At what biaxial strain in the (001) plane does the mean nearest-neighbour distance of BaAl4 (I4/mmm) come to 2.8715 Å (within 0.0010 Å)? To find out, we ran r2SCAN calculations in VASP. Runs can only be done at the following settings: -1.5, -0.75, 0, +0.75 and +1.5 %.

Our first run is at 0 %, with a result of 2.8691 Å. Given that stretching a crystal usually moves its atoms apart, and with the last value too low, the search moves on to +1.5 %. That run gives 2.8811 Å. The target sits between 0 % and +1.5 %, so we go to +0.75 % and get 2.8751 Å. This search finishes without a setting inside the tolerance. The closest result is 2.8691 Å, from 0 %. The target of 2.8715 Å falls between the results of the neighbouring settings 0 % and +0.75 %, and a straight-line estimate places it near +0.30 %.